Using PET-OMat-S in UPET, I searched for the share of Pb replaced by Sn that gives MgPbSeS (R3m) a lattice parameter a of 6.935 Å, within 0.003 Å. Only the settings 0, 33.3, 66.7 and 100 % can be calculated here.

At 0 %, the first result is 6.973 Å. At the extreme setting used first, the computed value is too high. The remaining settings lie on a single side, and 33.3 % is taken next. It gives 6.951 Å.

From a straight line through the last two points, the target should lie at about 58 %. The closest setting I can use is 66.7 %, and it gives 6.933 Å. With this, the search is done. The result is within the tolerance, and it took three runs.